Adjusting share of Br replaced by I to reach a chosen longitudinal speed of sound in CuBr (zinc blende)

This search looks for the share of Br replaced by I at which CuBr (zinc blende) reaches a longitudinal speed of sound of 3.397 km/s, within 0.006 km/s. I ran the calculations with PET-OMAD-S in UPET 0.3.1. Only the settings 0, 25, 50, 75 and 100 % are open to me for calculations.

Starting point: 0 %, result 3.525 km/s. I started at the end of the available range and got a value that was too high. That leaves only the settings on one side, and I continued with 50 %, which gave 3.494 km/s. The direction was right, the step too small. At 100 % I obtained 3.395 km/s. The result lies within the tolerance of the target, so no further runs are needed.